Finding the biaxial strain in the (010) plane that gave WSiGeO6 (P2) a set band gap

The question was at which biaxial strain in the (010) plane the band gap of WSiGeO6 (P2) came to 2.875 eV, within 0.004 eV. This was answered by rev-vdW-DF2 calculations in Quantum ESPRESSO 7.5. Settings available for the runs: -1.6, -0.8, 0, +0.8 and +1.6 %. Nothing in between could be run.

The series began at -1.6 %, with a result of 2.775 eV.

The result of the first run, made at an end of the range of settings, was too low. That left only the settings on one side. 0 % was tried next and gave 2.847 eV.

Fitting a straight line to the last two runs gave about +0.62 %. The closest setting on hand, +0.8 %, was run next and gave 2.864 eV.

From a straight line through the last two points, the target lay at about +1.32 %. At +1.6 %, the nearest available setting, the result was 2.873 eV.

The result lay within the tolerance, so the search stopped there.